Problem: among 9 crystals of two elements, find one with a heat capacity at 300 K within 0.2 J/(K·mol of atoms) of 25.1 J/(K·mol of atoms). Method: PBEsol, in VASP, calculating one candidate after another. From earlier calculations we already know the mean nearest-neighbour distance of every candidate. These values are collected in the following table.

```
candidate    structure  mean nearest-neighbour distance (Å)
LiBr       zinc blende                               2.5144
AuPd3       Cu3Au type                               2.7755
Al3Cu2           P-3m1                               2.4578
YS           rock salt                               2.7295
Si5C             I-4m2                               2.1602
TaNi3           I4/mmm                               2.5358
SiP2              Pa-3                               2.2362
SrSe         rock salt                               3.1020
LaAs         rock salt                               3.0553
```

Among crystals of two elements, a larger mean nearest-neighbour distance mostly goes with a higher heat capacity at 300 K, according to earlier results. This helps us choose the next candidate. We start with LiBr. The calculation gives 23.0 J/(K·mol of atoms). We are below the target, so we move to AuPd3, with a larger mean nearest-neighbour distance of 2.7755 Å. Its result is 25.4 J/(K·mol of atoms). A straight line through the last two results puts the target at a mean nearest-neighbour distance of about 2.7429 Å. Of the remaining crystals, YS comes nearest (2.7295 Å), and it gives 23.5 J/(K·mol of atoms). The last step is to compare the remaining candidates with the range the search now calls for. By the search rule and the results so far, a mean nearest-neighbour distance between 2.7295 Å and 2.7755 Å is needed to reach 25.1 J/(K·mol of atoms). None of the untried candidates has one. With three runs made in total, the search ends, and the closest result belongs to AuPd3, with 25.4 J/(K·mol of atoms).